Searching crystals of space group I-4m2 for a target band gap

Among 11 crystals of space group I-4m2, the crystal with a band gap of 2.16 eV, within 0.20 eV, was searched for by calculating candidates individually with optB88-vdW in VASP. The structures were not relaxed in this step but had already been optimised with PBE. The candidates and their known mean atomic masses are listed in the table below.

```
candidate  mean atomic mass (u)
HfNbGe2O8                 45.39
AlTlH4                    39.23
RbAlH4                    19.41
HfGe2SnO8                 47.54
ZrHfSi2O8                 37.82
SrMgTa2N4                 66.23
Al3AsP2                   36.30
CsAlH4                    27.32
Ga3AsP2                   57.67
KAlH4                     11.69
Sc2AsPO8                  26.98
```

Among crystals of space group I-4m2, earlier results show that a higher mean atomic mass generally goes with a smaller band gap. This trend guided the choice of candidates. The search started with SrMgTa2N4, yielding 0.00 eV. To raise the value, a candidate with a lower mean atomic mass was selected. HfGe2SnO8, with 47.54 u, gave 2.06 eV. As the value lies within the tolerance, this is the crystal sought, found after two runs.